Here the goal is a band gap of 0.713 eV, to within 0.040 eV, and the candidates are 9 crystals of space group R3m that contain carbon. Using rSCAN in VASP, we calculate them one at a time. The crystal structures were relaxed beforehand with PBEsol, a different method from the one used for these values. What we already know is the mean atomic mass of each crystal:

\begin{tabular}{lr}
\hline
candidate & mean atomic mass (u) \\
\hline
VInC2 & 47 \\
Si7PbC8 & 31 \\
HfCrCN & 64 \\
Si7GeC8 & 23 \\
SiSn3C6 & 46 \\
GeSnCO & 55 \\
Si7SnC8 & 26 \\
LaYCF & 65 \\
SnGeSiC & 58 \\
\hline
\end{tabular}

Among crystals of space group R3m that contain carbon, a higher mean atomic mass has mostly gone together with a smaller band gap in earlier results. That helps decide which candidate to try.

The search begins with LaYCF, giving 0.000 eV. Since the value falls short, we look for a lower mean atomic mass and choose VInC2, with 47 u. Its result is 0.688 eV. That matches the target of 0.713 eV, so this crystal is the one the search was after.